### Biaxial strain in the (0001) plane and the band gap of NaS (P6_3/mmc)

This section determines, by HSE06@PBE calculations in GPAW, the biaxial strain in the (0001) plane for which the band gap of NaS (P6_3/mmc) is 2.387 eV, within 0.006 eV. The crystal structures were relaxed beforehand with r2SCAN, a different method from the one used for these values. The setting can take only the values 0, +1, +2 and +3 %, and no others are available for calculation.

At 0 %, the first run yields 2.304 eV.

The value from the first run was too low, and that run already used an extreme setting. So the search can only go one way. +2 % comes next and gives 2.389 eV. This result lies within the tolerance, and the search ended.